Which of these 14 crystals of space group Pm has an effective electron mass of 0.14 mₑ, give or take 0.03 mₑ? We go through them one by one, computing the effective electron mass with PBE in VASP 6.6.1. All crystal structures had been relaxed with PBEsol before these calculations were run. Earlier calculations provide the minimum direct gap for all of the candidates, collected in this table:

| candidate | minimum direct gap (eV) |
|---|---|
| Al5B3N8 | 3.9 |
| YAlGa2N4 | 1.9 |
| BaSrIn2As2 | 0.8 |
| Si2GeSnO8 | 2.4 |
| Al6Sb3As2P | 0.6 |
| GeSn2N4 | 0.5 |
| HfSiGe2O8 | 1.9 |
| GaIn2BN4 | 0.8 |
| Al2GaBN4 | 3.7 |
| BaSrTi2O6 | 2.2 |
| Sc2GaBN4 | 1.9 |
| La2LuScO6 | 3.7 |
| Y2GaBN4 | 1.9 |
| TaSbO5 | 2.1 |

Among earlier results for crystals of space group Pm, those with a larger minimum direct gap mostly have a larger effective electron mass, so that is what guides the choice here.

The first calculation is for BaSrIn2As2, and the result is 0.36 mₑ.

We're above the target, so we pick GeSn2N4, whose minimum direct gap of 0.5 eV is smaller. That gives 0.14 mₑ.

That matches the target of 0.14 mₑ, so this is the crystal the search was after.